Calculations with MACE-MPA-0 in MACE were performed for one candidate at a time, to identify which of 10 crystals that contain sodium has a density of 2.210 g/cm³ within 0.100 g/cm³. For all candidates, the mean atomic mass is already known and is given in the following table.

```
candidate    structure  mean atomic mass (u)
Na2ClF          P4/mmm                    25
Na2CeYSe4         C2/m                    74
Na2AgSn       P6_3/mmc                    68
NaVS2              R3m                    35
K4Na4ICl3O2       Amm2                    37
NaSbSe2           R-3m                    76
NaInS2            R-3m                    50
Na5In3O4          Pmm2                    44
NaTi2SbC        P4/mmm                    50
Na3TaS4          P-43m                    47
```

Within crystals that contain sodium, earlier results link a higher mean atomic mass to a higher density in most cases. The candidates were chosen on this basis. The first candidate is Na2CeYSe4, with a density of 4.494 g/cm³. Too high. Moving to a lower mean atomic mass, the next candidate is K4Na4ICl3O2 (37 u), which yields 2.156 g/cm³. With this result within the tolerance, the search is complete. It required two runs.